The task is to find the biaxial strain in the (001) plane at which InAg3 (Cu3Au type) has a Fermi velocity of 12.03 ×10⁵ m/s, give or take 0.01 ×10⁵ m/s. We use PBEsol in PySCF and try one setting after another. Only -1.5, -1, -0.5 and 0 % are available as settings for the runs, and any answer must be chosen from among them.

We begin with a first run at 0 %, which gives 12.33 ×10⁵ m/s.

Since the first run sat at the edge of the available settings and its value was too high, all remaining candidates lie on one side. Of these, -1 % comes next, and it gives 12.05 ×10⁵ m/s.

Since the direction was right but the distance too small, the next run is at -1.5 %, which yields 12.03 ×10⁵ m/s.

That result is close enough to the target, 12.03 ×10⁵ m/s, and the search ends after three runs.